The aim of this search is to identify, among 10 crystals that contain cobalt, one whose mean nearest-neighbour distance equals 1.978 Å to within 0.030 Å. Each candidate was calculated individually with the unnamed plane-wave code at the r2SCAN level.

Known values of mean atomic mass for the candidates are collected in the table below.

| candidate | structure | mean atomic mass (u) |
|---|---|---|
| Co2Pd3Si10 | I4/mmm | 48 |
| Al2CoRu | P4/mmm | 53 |
| CoIrGe2 | P2_1 | 99 |
| HfVCo2 | P4/mmm | 87 |
| CoSnO3 | R-3 | 45 |
| LiCo2O4 | spinel | 27 |
| MnFe2Co2NiPdPt | R3m | 81 |
| MnCo5Pd2 | I4/mmm | 70 |
| CoN | zinc blende | 36 |
| SrCo2O3 | Cmmm | 42 |

Earlier results for crystals that contain cobalt show that those with a higher mean atomic mass mostly have a larger mean nearest-neighbour distance, and this trend was used to guide the choice of candidates.

The first candidate is MnFe2Co2NiPdPt, for which the mean nearest-neighbour distance comes out at 2.495 Å. This is too high, so a crystal with a lower mean atomic mass was chosen next: CoSnO3, with a mean atomic mass of 45 u. It gives 2.039 Å. From the last two results, a linear estimate gives a mean atomic mass of approximately 40 u. Among the candidates not yet calculated, SrCo2O3 (42 u) is nearest, and its value is 1.985 Å. This crystal is therefore the one sought, and the search ends here.